### Crystals of space group Pm: matching a target maximum zone-centre phonon frequency without LO shift

Among 10 crystals of space group Pm, one with a maximum zone-centre phonon frequency without LO shift of 179 cm⁻¹ is sought. The tolerance is 20 cm⁻¹. Candidates are calculated one after the other with PET-OMat-S in UPET. The table below gives the known mean atomic mass of each candidate.

| candidate | mean atomic mass (u) |
|---|---|
| Cu2Ag3PdSn2 | 99.32 |
| TiV3Co4Si4 | 45.73 |
| Ti3CrCN3 | 31.20 |
| Al4SbAs2N | 49.19 |
| NiCu2Ag3Sn2 | 93.35 |
| Zn3Ga2Pt3 | 115.10 |
| AlIn3Sb3As | 101.46 |
| CrWMo6N8 | 57.72 |
| YAlGa2N4 | 38.92 |
| ZrHfW2Si4 | 93.72 |

The candidates are crystals of space group Pm. For such crystals of space group Pm, earlier results link a higher mean atomic mass with a lower maximum zone-centre phonon frequency without LO shift in most cases. The choice relies on this link.

TiV3Co4Si4 is calculated first. Its maximum zone-centre phonon frequency without LO shift is 453 cm⁻¹. That is too high. The next candidate has a higher mean atomic mass. It is NiCu2Ag3Sn2, with a mean atomic mass of 93.35 u. It gives 185 cm⁻¹. It matches the target of 179 cm⁻¹. The search stops after two runs.